# Share of Ca replaced by Sr needed for a chosen transverse speed of sound in Ca3AsBr3 (Pm-3m)

This entry tracks a search for the share of Ca replaced by Sr that brings the transverse speed of sound of Ca3AsBr3 (Pm-3m) to 2.55 km/s, within 0.02 km/s, using r2SCAN calculations in VASP. Bear in mind that we can only look at 0, 33.3, 66.7 and 100 %, since those are the settings for which runs can be done here.

The search begins at 66.7 %, which gives 2.42 km/s. The result lies below the target. To learn which way to move, a second run was made at 0 %, and it gives 2.71 km/s. From the last two runs, a linear estimate places the target at about 37 %. At 33.3 %, the closest available setting, the result is 2.55 km/s. This is within the tolerance of the target, so the search stops here after three runs.

The runs described in this entry are summarised below, in the order in which they were run.

| share replaced (%) | transverse speed of sound (km/s) |
|---|---|
| 66.7 | 2.42 |
| 0 | 2.71 |
| 33.3 | 2.55 |